## Selecting one of the crystals of space group P-3m1 by its Debye temperature

The search looks among 13 crystals of space group P-3m1 for one with a Debye temperature of 317 K, within 10 K. Each candidate is calculated in turn with PET-OMat-S in UPET.

The table lists the candidates with their mean nearest-neighbour distance. The values come from earlier calculations.

```
candidate	mean nearest-neighbour distance (Å)
SrAg2Se2	2.8387
MnNiP2	2.3217
NiPtSn2	2.6537
CeAg2As2	2.7387
CoRu4	2.5973
HfTaNbC3	2.2555
Ti4V2CN	2.2777
Hf4Cr2CN	2.4146
GaPt9Sn2	2.8109
PtRu4	2.6546
Co6Ag	2.4611
BaCaLi2As2	2.8490
Fe2Co3Pt	2.4527
```

Earlier results for crystals of space group P-3m1 suggest a rule. A larger mean nearest-neighbour distance mostly comes with a lower Debye temperature. Candidates were chosen with this in mind.

Hf4Cr2CN is calculated first. Its Debye temperature comes out as 337 K. This is too high. A crystal with a larger mean nearest-neighbour distance is next. This is Fe2Co3Pt, with a mean nearest-neighbour distance of 2.4527 Å. It gives 361 K. The result for Fe2Co3Pt moved away from the target. This goes against the rule of thumb. The mean nearest-neighbour distance is not all that counts. The search continues. Since the value is too high, CoRu4 is tried next because of its larger mean nearest-neighbour distance of 2.5973 Å. Its result is 513 K. The result for CoRu4 goes against the rule of thumb. It lies further from the target. Factors other than the mean nearest-neighbour distance matter as well. The search goes on. We need a lower value and turn to BaCaLi2As2, with a larger mean nearest-neighbour distance of 2.8490 Å. It returns 312 K. This is the crystal that was looked for. No further crystals were checked.